Among 9 crystals with the Heusler structure that contain platinum, I want one whose maximum atomic spin moment is 1.8 μB, within 0.1 μB. I run r2SCAN in VASP, one candidate after another. Known densities of states near the Fermi level of the candidates, from earlier calculations:

```
candidate  DOS within 0.2 eV of the Fermi level (states/eV per atom)
MnPt2Sb                                                         0.45
FeCo2Pt                                                         0.78
NiPt2Ru                                                         1.05
MnPt2Sn                                                         0.40
NbCo2Pt                                                         0.86
MnGaPt2                                                         0.45
FeCoPt2                                                         0.68
FePd2Pt                                                         0.68
Co2PtGe                                                         0.89
```

Previous results for crystals with the Heusler structure that contain platinum link density of states near the Fermi level and maximum atomic spin moment. Those with a higher density of states near the Fermi level mostly have a smaller maximum atomic spin moment, and I choose on that basis.

1. I begin with MnPt2Sn and get a maximum atomic spin moment of 4.1 μB.
2. That is above the target. Next is Co2PtGe, with a higher density of states near the Fermi level of 0.89 states/eV per atom. Result: 1.6 μB.
3. A straight line through the last two results puts the target at a density of states near the Fermi level of about 0.85 states/eV per atom. Of those left, NbCo2Pt comes nearest, at 0.86 states/eV per atom. It gives 1.8 μB.

NbCo2Pt meets the target with 1.8 μB.